To find the biaxial strain in the (010) plane that brings the strain normal to the plane of Cu3PtSn4 (P2/m) to 1.2 % (within 0.2 %), I ran a series of PET-OMat-S calculations in UPET. I can only run the calculations at -2, -1, +1 and +2 %, so the answer has to come from one of those settings.

My first run was at -2 %, which gives 2.3 %. The result so far is too high, and a crystal that is stretched in a plane usually gets thinner across it. That points to -1 %, and the run there gave 1.2 %. That meets the target within the tolerance, after two runs.